### Selecting from crystals that contain indium by band gap

Problem: which of 9 crystals that contain indium has a band gap of 1.6 eV, within 0.1 eV? We calculate the band gap one candidate at a time, with r2SCAN+rVV10 in VASP. The geometries used here come from an earlier relaxation with r2SCAN. We already have the mean atomic mass for each crystal. It is shown in the table.

```
candidate,structure,mean atomic mass (u)
GaIn6SbAs6,R3m,95.0
In6O,R-3m,100.7
Mg3Sc2Al3InO12,Cm,26.2
In2CdGeO6,P-6m2,51.1
GaInS3,C2/m,56.1
In2B3As5,Imm2,63.7
In2Ru,Fddd,110.2
Al2GaIn2P5,R3m,50.8
AlIn3P2O10,P1,37.1
```

For crystals that contain indium, earlier results link the mean atomic mass to the band gap. A higher mean atomic mass mostly comes with a smaller band gap. The search follows this trend.

1. A first calculation for In6O yields a band gap of 0.0 eV.
2. This is too low. So we choose a crystal with a lower mean atomic mass: In2B3As5, with 63.7 u. It gives 0.3 eV.
3. Too low. Next comes AlIn3P2O10, with a lower mean atomic mass of 37.1 u. It yields 2.9 eV.
4. We draw a straight line through the last two results. It reaches the target near a mean atomic mass of 50.4 u. The closest candidate left is Al2GaIn2P5 (50.8 u), which gives 1.5 eV.

This is within the tolerance. So this crystal is the one we were looking for.